The question was which of 9 point defects in crystals that contain germanium has a defect formation energy of 2.4 eV, within 0.3 eV. I calculated the defect formation energy one candidate at a time with PBEsol in VASP 6.6.1. Here is the outward shift of the neighbours for each candidate, taken from earlier calculations:

| candidate | crystal structure | defect | mean outward shift of neighbours (Å) |
|---|---|---|---|
| Si5Ge | Cm | Si vacancy (site 4 of 10), cell of 35 atoms | -0.3 |
| Zr3Ge3N8 | R-3m | Zr vacancy (6-fold site), cell of 27 atoms | 0.1 |
| SiGe2SnO8 | Imm2 | Ge vacancy (site 2 of 2), cell of 35 atoms | 0.1 |
| Si7Ge8Sn | Pm | Ge vacancy (site 5 of 8), cell of 31 atoms | -0.6 |
| SiGe5N8 | R-3m | Ge vacancy (6-fold site), cell of 27 atoms | 0.1 |
| SiGeN2O | Cm | O vacancy (next to 2 Si), cell of 29 atoms | -0.2 |
| Ge3PbO8 | Immm | Ge vacancy (site 1 of 2), cell of 23 atoms | 0.1 |
| Si3Ge3N8 | R3 | Ge vacancy, cell of 27 atoms | 0.0 |
| ZnNi2Ge | Heusler | Zn vacancy, cell of 31 atoms | 0.0 |

To choose, I relied on what earlier results show for point defects in crystals that contain germanium: where the outward shift of the neighbours is larger, the defect formation energy is mostly higher too. The O vacancy in SiGeN2O came first and gave 5.7 eV. Since the result was too high, I moved to a crystal with a smaller outward shift of the neighbours, the Si vacancy in Si5Ge (-0.3 Å), and got 3.3 eV. With the result too high, the Ge vacancy in Si7Ge8Sn came next because of its smaller outward shift of the neighbours (-0.6 Å). It gave 2.3 eV. This one fits, and the search ended after three runs.